The goal was to identify which of 8 crystals that contain tantalum has a maximum zone-centre phonon frequency without LO shift of 854.7 cm⁻¹ to within 20.0 cm⁻¹. For this purpose, the maximum zone-centre phonon frequency without LO shift was calculated with r2SCAN+D3(BJ)-ATM in the unnamed plane-wave code, one candidate after another. The known values of the mean atomic mass for the candidates are collected in the following table.

```
candidate                  mean atomic mass (u)
TaMoS4 (P-6m2)                             67.5
K2TaBiO6 (Fm-3m)                           56.4
Sr2TaAlO6 (Fm-3m)                          47.9
LiTaSe3 (R3c)                              85.0
K2TaNbO6 (Fm-3m)                           44.8
TaCu3S4 (P-43m)                            62.5
CsTaO3 (cubic perovskite)                  72.4
Ba2LaTaO6 (R-3)                            69.1
```

Earlier results for crystals that contain tantalum show that those with a higher mean atomic mass mostly have a lower maximum zone-centre phonon frequency without LO shift, and this trend guided the choice among the candidates. We began with CsTaO3, for which the calculation yields 433.1 cm⁻¹. As the value lies below the target, the search continued with Sr2TaAlO6, which has a lower mean atomic mass of 47.9 u and gives 875.5 cm⁻¹. The value exceeds the target, and we therefore selected K2TaBiO6, whose mean atomic mass of 56.4 u is higher. Its calculation gives 848.5 cm⁻¹. The crystal thus meets the target of 854.7 cm⁻¹ within the tolerance and is the one the search was aimed at.